### Search over biaxial strain in the (0001) plane for a target volume per atom in Mg4SiGe (R-3m)

Calculations with PET-MAD-S 1.6 in UPET are used to find the biaxial strain in the (0001) plane at which the volume per atom of Mg4SiGe (R-3m) equals 21.831 Å³ to within 0.040 Å³. Calculations are restricted to the settings -0.8, 0, +0.8 and +1.6 %.

The initial calculation is made at 0 % and returns 21.297 Å³.

Status: the value is too low. It is known that stretching a crystal usually gives it more volume. Setting +1.6 % lies on the side this indicates, and its result is 21.833 Å³. That meets the target of 21.831 Å³ within the set tolerance, so no further runs are needed.